## Crystals of three elements: looking for a chosen volume per atom

Among 12 crystals of three elements, we want one whose volume per atom comes to 12.97 Å³, within 0.50 Å³. Calculations run one candidate at a time with PBE in VASP.

The table below lists the mean atomic mass of each candidate, which is already known.

```
candidate  structure  mean atomic mass (u)
Zr3TaCr2       Fd-3m                 93.10
ZnCd3O4        Pm-3m                 58.33
MgZnI4      I4_1/amd                 99.55
LuAl2Fe3       P-62m                 66.08
VCo2Si       Heusler                 49.22
MnFe2Co9      P4/mmm                 58.09
Ho5Ni2Bi      I4/mcm                143.88
Dy2FeC4         Ibam                 61.27
MnSnO3           R-3                 44.33
CrPdO2          C2/m                 47.60
La3CoNi2        Pnma                 98.84
Ga4BiP3         Amm2                 72.60
```

In earlier results for crystals of three elements, the ones whose mean atomic mass is higher mostly have a volume per atom that is larger, so the mean atomic mass is a useful guide here.

Our first calculation is for Ho5Ni2Bi and gives 24.63 Å³. The result is too high, so the next mean atomic mass should be lower. MgZnI4 has 99.55 u. It gives 34.98 Å³. The result for MgZnI4 moved away from the target, against the rule of thumb, so the mean atomic mass is clearly not all that counts. We carry on with the search. Being too high, this points towards a lower mean atomic mass. The candidate CrPdO2, with a mean atomic mass of 47.60 u, gives 11.37 Å³. Drawing a straight line through the last two points, the target should sit at a mean atomic mass near 51.12 u. The closest remaining candidate is VCo2Si at 49.22 u, which gives 11.40 Å³. That is too low, so a crystal with a higher mean atomic mass is next: ZnCd3O4, whose mean atomic mass is 58.33 u. It gives 12.95 Å³. With that, the crystal we were after is found, after five runs.